For Ge3N4 (I-43d), the share of Ge replaced by Si is varied until the mean nearest-neighbour distance equals 1.8185 Å within 0.0050 Å. Each run uses PBE in VASP. The available settings are restricted to 0, 16.7, 50, 83.3 and 100 %.

Run 1 is made at 83.3 %. Result: 1.7581 Å.

This is below the target. One run does not show which direction raises the value, so a second run is made at 100 %. It gives 1.7558 Å.

Wrong direction. The next setting, 50 %, lies on the opposite side and yields 1.7729 Å.

Continuing in the same direction, the next run is at 16.7 %. It gives 1.8192 Å.

With this result inside the tolerance of the target, the search is complete.